This part of the data set asks at which biaxial strain in the (001) plane the mean nearest-neighbour distance of Rb2PtS2 (Immm) reaches 2.788 Å, within 0.004 Å. The answer comes from calculations with PBE in CP2K. Calculations exist at -3, -1.5, 0, +1.5 and +3 %. Settings in between were not run.

At +3 %, the first calculation gives 2.828 Å.
At this point the value is too high. The search continues on the side given by the fact that stretching a crystal usually moves its atoms apart, which leads to 0 % and a result of 2.821 Å.
That moved toward the target without reaching it. Going further, to -1.5 %, gives 2.798 Å.
Since the last step did not go far enough, -3 % is tried next, and it gives 2.776 Å.
The search stops here without a setting that fits. The neighbouring settings -3 % and -1.5 % give results on both sides of 2.788 Å, but both are outside the tolerance. The closer of the two is -1.5 %, with 2.798 Å. A straight line between them suggests about -2.2 % as the point where the target would be met.